I searched for the strain along [001] under uniaxial stress that gave VPt (Pmma) a density of 14.498 g/cm³ within 0.010 g/cm³, calculating each setting with HSE06 in the unnamed plane-wave code. Only the settings 0, +1.5, +3 and +4.5 % were available for runs, so I could not check anything in between.

I started at 0 %, which gave 14.789 g/cm³.

With the result too high, I used the fact that stretching a crystal usually lowers its density to pick the side of the next step. +3 % gave 14.599 g/cm³.

From a linear estimate based on the last two runs, the target lay at about +4.6 %. I used +4.5 %, the nearest setting available, and got 14.496 g/cm³.

The result was within the tolerance, which ended the search after three runs.